Comparing films that contain copper against a target surface energy

The question is which of 9 films that contain copper has a surface energy of 1.07 J/m², within 0.02 J/m². To answer it, the surface energy is calculated with SevenNet-l3i5+D3(BJ) in SevenNet 0.13.0, one candidate after the other. Earlier calculations give the mean nearest-neighbour distance for every candidate, as shown in the table.

```
candidate,crystal structure,film,mean nearest-neighbour distance (Å)
AlCuNCl(11-20),P3m1,9.7 Å,1.9695
InCuO2(11-20),P6_3/mmc,6.6 Å,1.9045
AlInCu2O4(010),C2/m,4.5 Å,1.8567
InCuSe2(110),I-42d,6.2 Å,2.4146
Cu2O(111),Pn-3m,7.4 Å,1.8383
LaCuSeO(100),P4/nmm,6.0 Å,2.3320
CuScO2(11-20),P6_3/mmc,4.8 Å,1.8830
CuInS2(110),I-42d,9.9 Å,2.3059
Cs2NbCuSe4(100),Fddd,7.2 Å,2.6911
```

The choice here is guided by earlier results for films that contain copper: a larger mean nearest-neighbour distance mostly comes with a lower surface energy. The search begins with InCuSe2(110). Its surface energy is 0.53 J/m². Since the value is too low, we turn to Cu2O(111), with a smaller mean nearest-neighbour distance of 1.8383 Å. The result is 1.19 J/m². Next comes AlCuNCl(11-20), whose mean nearest-neighbour distance of 1.9695 Å is closest to the linear estimate of 1.9431 Å. Its result is 1.08 J/m². This meets the target: AlCuNCl(11-20) gives 1.08 J/m².